Which of the crystals that contain aluminium has the elastic constant C11 we need

To find a crystal with an elastic constant C11 of 313.59 GPa (within 8.00 GPa) among 12 crystals that contain aluminium, I ran PBE calculations in the unnamed plane-wave code, one candidate after another. For each candidate, the formation energy is known from earlier work, and I've listed it below.

```
candidate         structure  formation energy (eV/atom)
Sc4AlN5                R-3m                     -1.7125
Sc2AlN3                  R3                     -1.5284
Al2In3P5                R3m                     -0.3704
Al2TeC                  R3m                      0.0256
AlGa3P4               P-4m2                     -0.4813
AlInO3                  R3m                     -2.2248
Al2InCuO4             P-6m2                     -2.0782
InAlSb2               P-4m2                     -0.1361
GaAlP2                  R3m                     -0.5337
AlSbO3     cubic perovskite                     -1.8164
Al2CdS4              spinel                     -0.9729
TiAlCo2              P4/mmm                     -0.5441
```

Among crystals that contain aluminium, a higher formation energy usually goes with a lower elastic constant C11, at least in earlier results. That steered which candidates I picked.

I started with Al2In3P5, which came out at 122.30 GPa.

Too low, so I moved to a crystal with a lower formation energy, namely AlSbO3 (-1.8164 eV/atom), which gave 314.41 GPa.

This crystal fits the target, so no further candidates needed checking.